### Finding a target in-plane Young's modulus among sheets that contain aluminium

Which of 11 sheets that contain aluminium has an in-plane Young's modulus of 71.04 N/m, within 2.00 N/m? We calculate the in-plane Young's modulus with PBE in GPAW 26.7.0, one candidate at a time.

We already know the mean nearest-neighbour distance of each candidate from previous calculations. The values are as follows.

```
candidate	mean nearest-neighbour distance (Å)
AlGaSeS	2.39
AlGaTe2	2.61
Al3BN4	1.63
Al2TeSe	2.57
AlN	1.81
Al3Ga2InTe6	2.63
AlGa5Se6	2.48
Al2SeS	2.40
Al5GaSe6	2.47
AlGaSe2	2.47
AlSe	2.47
```

The choice follows a trend seen in earlier results for sheets that contain aluminium. Those with a larger mean nearest-neighbour distance mostly have a lower in-plane Young's modulus. For Al3Ga2InTe6, our first candidate, the in-plane Young's modulus is 51.92 N/m. The value is too low. Next comes AlGaSeS, whose mean nearest-neighbour distance of 2.39 Å is smaller, and it gives 70.18 N/m. With this crystal the search is complete after two runs, since it is the one we are looking for.